We looked for the biaxial strain in the (0001) plane at which HfTi4CN4 (R3m) has a density of 7.665 g/cm³, to within 0.010 g/cm³, using GFN1-xTB in tblite 0.8.0. Only the settings -2.25, -1.5, -0.75 and 0 % were available for the runs.

A first run was made at -2.25 % and gave 7.851 g/cm³. Because stretching a crystal usually lowers its density and the last result was too high, the next setting followed directly: -0.75 %. Its run gave 7.706 g/cm³.

Following a straight line through the last two points, the target should be reached near -0.33 %. We used 0 %, the nearest available setting, and obtained 7.635 g/cm³. Results for -0.75 % and 0 %, two neighbouring settings, enclosed the target of 7.665 g/cm³. Both lay outside the tolerance, so the search stopped without a match. Of the two, 0 % was closer with 7.635 g/cm³, and a linear estimate put the target at about -0.32 %.